## Biaxial strain in the (0001) plane as a control on the volume per atom of Sc2GaInO6 (R3)

This section traces a search for the biaxial strain in the (0001) plane at which the volume per atom of Sc2GaInO6 (R3) equals 11.584 Å³, within 0.009 Å³, based on r2SCAN calculations performed in VASP. No settings other than 0, +0.5, +1 and +1.5 % were considered in the runs.

The first run, at 0 %, gives 11.523 Å³. The current value is too low, and the physics offers a clear guide here: stretching a crystal usually gives it more volume. Following this, the search turns to +0.5 %, where the value is 11.587 Å³. The value falls within the tolerance, and the search stops here, having used two runs. An interpolation between the runs places the exact value of 11.584 Å³ near +0.477 %.